Finding the strain along [110] under uniaxial stress that gives NaSrIn2 (Heusler) a target mean nearest-neighbour distance

For NaSrIn2 (Heusler), the strain along [110] under uniaxial stress is changed until the mean nearest-neighbour distance comes to 3.403 Å, within 0.001 Å. Method: PBE. Program: the unnamed code. Runs are available only at -2.4, -1.6, -0.8 and 0 %.

Starting at 0 % gives 3.413 Å.

Current value: too high. It is known that stretching a crystal usually moves its atoms apart. That points to -0.8 %, which gives 3.403 Å.

This meets the target of 3.403 Å. No further runs.